### Which of the films with (111) faces has the wanted work function?

This section looks for a crystal among 14 films with (111) faces whose work function is 4.50 eV, give or take 0.05 eV. Candidates are calculated one by one with PBE in the unnamed plane-wave code.

The table below summarizes what earlier calculations give for the mean nearest-neighbour distance of each candidate.

```
candidate	crystal structure	film	mean nearest-neighbour distance (Å)
VPt3(111)	Cu3Au type	11.3 Å	2.6724
TaIr3(111)	Cu3Au type	4.5 Å	2.6062
MnNi6Pt(111)	–	8 Å, Mn at the surface	2.5228
Ga2Fe3Pt3(111)	–	8 Å, Pt at the surface	2.5588
La3In(111)	Cu3Au type	11.7 Å	3.4277
PdSe2(111)	Pa-3	3.7 Å	2.4297
Ga2Fe3Ni3(111)	–	8 Å, Ni at the surface	2.4980
In(111)	bcc	7.7 Å	3.1699
Cu3Pt(111)	Cu3Au type	10.8 Å	2.6107
YPb3(111)	Cu3Au type	17.0 Å	3.3243
Ag(111)	fcc	14.4 Å	2.9179
Mn3Ga2Fe3(111)	–	8 Å, Mn at the surface	2.5735
InAg3(111)	Cu3Au type	12.2 Å	2.9733
CoSi2(111)	fluorite	15.5 Å	2.3072
```

Looking at earlier results for films with (111) faces, a larger mean nearest-neighbour distance usually comes with a smaller work function. The search makes use of this. The first candidate is InAg3(111), with a work function of 4.34 eV. The value falls short, so we move to Ag(111), with a smaller mean nearest-neighbour distance of 2.9179 Å, and obtain 4.43 eV. With the result below the target, we try VPt3(111), whose mean nearest-neighbour distance of 2.6724 Å is smaller. Its result is 5.21 eV. The search ended without a match. Going by the results so far and the rule that guided the search, the wanted crystal should have a mean nearest-neighbour distance between 2.6724 Å and 2.9179 Å, but none of the untried candidates falls in that range. The closest result was that of Ag(111), at 4.43 eV.